Finding the biaxial strain in the (001) plane that gives Sc4InN5 (C2/m) a chosen strain normal to the plane

This section looks for the biaxial strain in the (001) plane at which the strain normal to the plane of Sc4InN5 (C2/m) comes to 0.54 % (to within 0.10 %). The calculations use PBE in VASP. A run may be requested at -1.6, -0.8, +0.8 and +1.6 %, but not at any other setting.

The search starts at +0.8 %. The result there is -0.49 %.

So far the result is too low. Given that a crystal that is stretched in a plane usually gets thinner across it, the setting on the side indicated is -0.8 %, and it yields 0.50 %. The result falls within the tolerance, so no further runs are needed. In all, two runs were made.